Among 12 crystals that contain zinc, a crystal with a formation energy of −1.23 eV/atom, within 0.08 eV/atom, is sought. Calculations with r2SCAN in VASP are carried out for one candidate after another. The mean atomic mass of each candidate is already known and is listed below.

```
candidate    structure  mean atomic mass (u)
MgZn2Se3         P-3m1                 65.33
Zn2Cd2HgTe5         Cm                119.42
Zn2CdSnO4         P3m1                 53.23
MgZn3O4         Cmc2_1                 35.56
Mg2ZnO3          P-6m2                 27.00
Zn2SnO4           Pbam                 44.78
Zn3Ag3Pb2         Pmm2                116.77
ZnGa3N4          P-43m                 41.32
ZnCuO2           I-42d                 40.23
Mg3Zn3Te5S        P3m1                 78.26
Zn7Se3S4           R3m                 58.77
Zn3Sb2           Pn-3m                 87.93
```

Among crystals that contain zinc, a higher mean atomic mass has mostly been found together with a higher formation energy in earlier results, and the selection was guided accordingly.

Mg2ZnO3 is calculated first. A formation energy of −2.52 eV/atom is obtained. The last value lies below the target. Moving to a higher mean atomic mass, Mg3Zn3Te5S (78.26 u) is calculated, and −0.87 eV/atom is obtained. A straight line through the last two results puts the target at a mean atomic mass of about 67.08 u. Of the remaining candidates, MgZn2Se3 comes closest (65.33 u), and it gives −0.82 eV/atom. For MgZn2Se3, the value moves away from the target, which shows that the mean atomic mass is not the only factor. The search is continued nonetheless. With the result too high, Zn2CdSnO4 is taken next, as its mean atomic mass of 53.23 u is lower. It gives −1.28 eV/atom. The target of −1.23 eV/atom is matched within the tolerance by this crystal, and the search was closed after four runs.